The aim is to find, by calculation with PBEsol in VASP, the biaxial strain in the (010) plane for which the density of SiGeSn2O8 (Cmm2) equals 6.441 g/cm³ within 0.030 g/cm³. Calculations are available at -3.6, -2.4, -1.2 and 0 % and at no other settings.

Starting at -2.4 % gives a value of 6.491 g/cm³.

The value so far is too high. Since stretching a crystal usually lowers its density, the next setting is -1.2 %, which gives 6.364 g/cm³.

The neighbouring settings -2.4 % and -1.2 % bracket the target of 6.441 g/cm³, yet neither result lies within the tolerance. The closer of the two is -2.4 %, with 6.491 g/cm³. A straight line between the two results reaches the target at about -1.9 %.